## Setting the biaxial strain in the (0001) plane to match a wanted c-axis product of resistivity and mean free path for NbN (NiAs type)

Goal of this workflow: a c-axis product of resistivity and mean free path of 16.60 ×10⁻¹⁶ Ω m² (within 0.20 ×10⁻¹⁶ Ω m²) for NbN (NiAs type), reached by adjusting the biaxial strain in the (0001) plane. Each run is a PBEsol calculation in the unnamed code. You can choose from -1, 0, +1 and +2 %. Other settings cannot be run.

Running at 0 % first, we obtain 16.05 ×10⁻¹⁶ Ω m².

That is too low, and one run does not tell us which way to go, so we try -1 % next. It gives 17.20 ×10⁻¹⁶ Ω m².

The search ends without a match. The target 16.60 ×10⁻¹⁶ Ω m² lies between the results for -1 % and 0 %, which are neighbouring settings, but neither result is within the tolerance. The closest is 0 %, with 16.05 ×10⁻¹⁶ Ω m². A straight line between the two results reaches the target at about -0.5 %.